Question: which of 9 crystals of two elements has a density of 10.8 g/cm³, within 0.3 g/cm³? Method: PET-OMAD-S in UPET, one candidate per run. The table below gives the known mean atomic mass of every candidate.

```json
[
  {"candidate": "TiO2 (I4_1/amd)", "mean atomic mass (u)": 26.62},
  {"candidate": "Ti3Sn (Cmcm)", "mean atomic mass (u)": 65.58},
  {"candidate": "Ba2N (R-3m)", "mean atomic mass (u)": 96.22},
  {"candidate": "SiGe9 (Cm)", "mean atomic mass (u)": 68.18},
  {"candidate": "Si3Sn (Pmma)", "mean atomic mass (u)": 50.74},
  {"candidate": "CuW (P4/nmm)", "mean atomic mass (u)": 123.69},
  {"candidate": "SiC (WC type)", "mean atomic mass (u)": 20.05},
  {"candidate": "PtGe2 (Pnnm)", "mean atomic mass (u)": 113.45},
  {"candidate": "ScSb (P6_3/mmc)", "mean atomic mass (u)": 83.36}
]
```

The choice is guided by earlier results for crystals of two elements. In these, a higher mean atomic mass mostly comes with a higher density. SiC is calculated first. It gives 3.7 g/cm³. The result is below the target. The next candidate should have a higher mean atomic mass. ScSb, at 83.36 u, gives 4.6 g/cm³. Below the target. The search turns to CuW, whose mean atomic mass is 123.69 u, a higher value. Its result is 14.8 g/cm³. A straight line through the last two results puts the target at a mean atomic mass of about 107.87 u. Of the candidates left, PtGe2 comes nearest, with 113.45 u. It gives 10.8 g/cm³. PtGe2 gives 10.8 g/cm³, which matches 10.8 g/cm³ within the tolerance. The search used four runs.